The search concerns AlGaAsN (R3m): which strain along [0001] under uniaxial stress gives a volume per atom of 16.028 Å³, within 0.006 Å³? It is carried out with PET-MAD-S 1.6 in UPET. The available settings are limited to -1, -0.5, 0, +0.5 and +1 %.

The search begins at -0.5 %, which gives 16.009 Å³.
The value so far is too low. Since stretching a crystal usually gives it more volume, +0.5 % was run next. It gave 16.077 Å³.
A straight line through the last two runs reaches the target at about -0.22 %. The nearest available setting, 0 %, gives 16.040 Å³.
No available setting satisfies the tolerance. -0.5 % and 0 % are neighbours whose results enclose 16.028 Å³, but neither is close enough. 0 % is the closest, with 16.040 Å³. Linear interpolation between them gives about -0.19 %.